Target: minimum direct gap of Ga2TeSeS (Cc) equal to 1.787 eV, within 0.006 eV. The shear strain between [010] and [001] needed is found from PBEsol calculations in GPAW. Runs are possible only at the following settings: 0, +1.5, +3 and +4.5 %.

A first run at 0 % gives 1.850 eV. Since the first run, at the outermost setting, came out too high, the search is confined to the settings on one side of it. The next run, at +1.5 %, gave 1.833 eV. The linear estimate is about +5.6 %. Nearest setting: +4.5 %. Result: 1.735 eV. By a straight line through the two latest results, the target lies at about +2.9 %. The run at +3 %, nearest to it, gives 1.791 eV. The target of 1.787 eV is met at +3 % (1.791 eV). Total: four runs.